## Finding the biaxial strain in the (001) plane that gives Cu3Ag (Cu3Au type) a set maximum zone-centre phonon frequency without LO shift

At which biaxial strain in the (001) plane would the maximum zone-centre phonon frequency without LO shift of Cu3Ag (Cu3Au type) come to 226 cm⁻¹, within 1 cm⁻¹? We answered this with r2SCAN runs in VASP 6.6.1. Only the settings -2, -1, 0, +1 and +2 % were accessible to the calculations.

We started at +2 %, which gave 220 cm⁻¹. With the first run at one end of the range and its value too low, the remaining settings all lay on one side. We ran 0 % next and obtained 229 cm⁻¹.

A linear estimate from the last two runs put the target near +0.7 %, so we ran at +1 %, the closest setting available. It gave 226 cm⁻¹. That result lay close enough to the target of 226 cm⁻¹, so no further runs were made.

The runs are listed below in the order in which they were done.

```
strain (%)  max. phonon at Γ, no LO shift (cm⁻¹)
2                                            220
0                                            229
1                                            226
```